# Matching a set band gap across crystals that contain silicon

Candidates are calculated one after another until one has a band gap of 4.92 eV, within 0.10 eV. The pool holds 10 crystals that contain silicon. The method is HSE03 in the unnamed code. These calculations start from structures relaxed with PBEsol.

The following table lists each candidate with its mean atomic mass.

| candidate | structure | mean atomic mass (u) |
|---|---|---|
| Si2SnO6 | C222 | 30.10 |
| TiSi2O6 | C222 | 22.23 |
| SiO2 | rutile | 20.03 |
| SiSn3O8 | C2/m | 42.68 |
| Zn4SiGeO8 | I-4 | 35.02 |
| Mg2SiGeO6 | R3 | 24.53 |
| SiGe3O8 | C2/m | 31.16 |
| Cd4SiGeO8 | I-4 | 48.45 |
| ZrSiC2 | P6_3mc | 35.83 |
| SiGeO4 | Cmmm | 27.45 |

The choice of candidate follows a rule for crystals that contain silicon. In earlier results, a higher mean atomic mass mostly came with a smaller band gap.

The search starts with Mg2SiGeO6. The result is 6.34 eV.

The target is lower. Hence SiGe3O8 is tried, whose mean atomic mass is higher at 31.16 u. Its value is 3.99 eV.

The linear estimate from the last two results is a mean atomic mass of roughly 28.54 u. SiGeO4, with 27.45 u, is the closest of those left, and its result is 4.84 eV.

This crystal is the one that was looked for.